Question: at which pressure does the volume per atom of K4CdAs2 (R-3m) reach 32.84 Å³, within 0.40 Å³? Calculations with LAK in VASP answer it. Runs are possible only at 0, 2, 4 and 6 GPa.

The search starts at 0 GPa, which gives 38.97 Å³. Pressure lowers the volume per atom. With the current value too high, the next setting is 2 GPa, which yields 35.37 Å³. A straight line through the two latest runs hits the target at about 3.4 GPa. At 4 GPa, the nearest available setting, the result is 33.00 Å³. The result is within tolerance, which ends the search after three runs.